Al2Ga2PN3 (Fmm2): setting the mean nearest-neighbour distance by thickness of a film with (110) faces

This section looks for the thickness of a film with (110) faces that brings the mean nearest-neighbour distance of Al2Ga2PN3 (Fmm2) to 1.9207 Å within 0.0030 Å. Each run is a PBE calculation in VASP 6.6.1. Calculations are limited to this set: 4.8, 7.2, 9.5 and 11.9 Å.

At 11.9 Å, our first calculation gives 1.9467 Å.

The first run used the setting at one end of the range, and its result was already too high. That leaves only the settings on one side, so the next run uses 7.2 Å, which gives 1.9213 Å.

This value is close enough to the target, and we stop after two runs.